### Search among crystals of space group I-4 that contain oxygen for a crystal with a given elastic constant C33

Which of 10 crystals of space group I-4 that contain oxygen has an elastic constant C33 of 169.38 GPa, within 8.00 GPa? I calculate the elastic constant C33 candidate by candidate with MACE-MPA-0+D3(BJ) in MACE.

From earlier calculations I already have the mean nearest-neighbour distance for every candidate:

```json
[
  {"candidate": "SiGeSn2O8", "mean nearest-neighbour distance (Å)": 1.791},
  {"candidate": "HfGe2SnO8", "mean nearest-neighbour distance (Å)": 1.845},
  {"candidate": "SnCO4", "mean nearest-neighbour distance (Å)": 1.503},
  {"candidate": "Al4As3PO16", "mean nearest-neighbour distance (Å)": 1.679},
  {"candidate": "Zn4SiGeO8", "mean nearest-neighbour distance (Å)": 1.787},
  {"candidate": "Sc2TaNbO8", "mean nearest-neighbour distance (Å)": 1.949},
  {"candidate": "CsLaAu4O8", "mean nearest-neighbour distance (Å)": 2.119},
  {"candidate": "SiGeO4", "mean nearest-neighbour distance (Å)": 1.656},
  {"candidate": "SnSiO4", "mean nearest-neighbour distance (Å)": 1.693},
  {"candidate": "Al2AsPO8", "mean nearest-neighbour distance (Å)": 1.643}
]
```

In earlier results for crystals of space group I-4 that contain oxygen, the ones with a larger mean nearest-neighbour distance have mostly shown a higher elastic constant C33. This guides which candidate I try next.

I start with Al4As3PO16. Its elastic constant C33 comes out as 49.44 GPa. Since the result falls short of the target, I choose Sc2TaNbO8, with a larger mean nearest-neighbour distance of 1.949 Å. It yields 216.57 GPa. The linear estimate points to a mean nearest-neighbour distance of about 1.873 Å. I take HfGe2SnO8, whose mean nearest-neighbour distance of 1.845 Å is nearest among the remaining ones, and get 269.58 GPa. For HfGe2SnO8, the value went the wrong way, contrary to the rule of thumb, so the mean nearest-neighbour distance does not decide everything. I go on. With the result above the target, I go to a smaller mean nearest-neighbour distance and calculate SnSiO4 (1.693 Å). It gives 38.97 GPa. I estimate with a straight line through the last two results that the target lies at a mean nearest-neighbour distance of about 1.779 Å. The nearest remaining candidate, Zn4SiGeO8 (1.787 Å), gives 168.66 GPa. This crystal is the one I was looking for, so the search ends here.